Strain normal to the plane of Si2Pb (C2/m) as a function of biaxial strain in the (001) plane

At which biaxial strain in the (001) plane does the strain normal to the plane of Si2Pb (C2/m) reach 1.420 %, within 0.100 %? We answer this with calculations using PET-OMat-S in UPET. Only the following settings can be used in a run: -1.6, -0.8, +0.8 and +1.6 %.

We start at +1.6 %. The result is -1.336 %. The next run uses +0.8 % and gives -0.695 %. This choice follows from two facts: the value so far is too low, and a crystal that is stretched in a plane usually gets thinner across it. A linear estimate from the last two runs puts the target near -1.84 %. We use the closest available setting, -1.6 %. It gives 1.447 %. This result is within the tolerance, and the search ends after three runs.